### Screening crystals that contain sodium by their density

This search asks which of 14 crystals that contain sodium reaches a density of 6.2 g/cm³, within 0.3 g/cm³. We use PBE in VASP and calculate one candidate at a time.

For each candidate we already know the mean atomic mass, as the following table shows.

| candidate | structure | mean atomic mass (u) |
|---|---|---|
| NaH | Cmcm | 12 |
| Na6P2Te | P4/mmm | 36 |
| NaAsTe3 | cubic perovskite | 96 |
| NaRh | Cmmm | 63 |
| NaH | WC type | 12 |
| NaMo6 | Pm-3m | 86 |
| Na5H | P6/mmm | 19 |
| Na2H3 | R-3c | 10 |
| Na16H | P1 | 22 |
| RbNa2 | P4_2/nmc | 44 |
| NaTa3O3 | Cm | 88 |
| KNa3Ge | Pm-3m | 36 |
| NaCdI3 | cubic perovskite | 103 |
| NaTaO | Cmmm | 73 |

For crystals that contain sodium, earlier results show that the mean atomic mass and the density mostly rise together, so that a higher mean atomic mass goes with a higher density. We used this trend to pick the next candidate.

1. We start with Na2H3. Its density is 1.1 g/cm³.
2. That lies below the target, so we move to NaRh, which has a higher mean atomic mass of 63 u. The calculation gives 6.3 g/cm³.

This crystal is therefore the one we set out to find, with 6.2 g/cm³ as the target, and no further candidates needed checking.